The aim is to locate the pressure for which AlInAs2 (P-4m2) has a band gap of 0.633 eV, accurate to 0.009 eV, and VASP 6.6.1 calculations at the PBEsol level serve this purpose. Only the settings 0, 0.5, 1 and 2 GPa are accessible to the calculations, which restricts the comparison to these points.

The opening run is made at 0.5 GPa and returns 0.684 eV. The result exceeds the target, but one run alone does not reveal which way to move, so a further calculation at 1 GPa follows and gives 0.730 eV. Linear estimation from the two most recent results places the target near −0.05 GPa. The closest setting on offer is 0 GPa, where the result is 0.637 eV. The result is therefore close enough to the target, and the search concluded after three runs.